Among 14 crystals of three elements, a crystal with a band gap of 6.1 eV (tolerance 0.1 eV) is sought. Candidates are calculated one after the other with TPSS using VASP. The crystal structures were relaxed beforehand with r2SCAN.

The candidates are listed below together with their known mean atomic mass.

```
candidate           mean atomic mass (u)
AlAgS2 (I-42d)                     49.74
Zr3TiO8 (Pmm2)                     37.46
PdMoGe (P4/nmm)                    91.67
AlPO4 (P6_422)                     20.33
CdTiO3 (I4/mcm)                    41.65
Y4As2S3 (P-6m2)                    66.85
ZrHf2O6 (P-3m1)                    60.47
YTaO4 (P-4m2)                      55.64
ZrTiC2 (Pmmn)                      40.78
MgHf4Pt (C2/m)                    155.56
K2Zn6O7 (P4_2/mnm)                 38.83
MgZnO2 (R-3m)                      30.42
LiInO2 (R-3m)                      38.44
PtRu2W (Amm2)                     145.26
```

In earlier results for crystals of three elements, the mean atomic mass and the band gap mostly change in opposite directions: a higher mean atomic mass is accompanied by a smaller band gap. The choice of candidates follows this trend.

For Zr3TiO8, the first candidate, a band gap of 2.8 eV is calculated.

Too low a value calls for a lower mean atomic mass, and AlPO4, with 20.33 u, is calculated next, yielding 6.1 eV.

The target, 6.1 eV, is met by this crystal, which is therefore the one sought.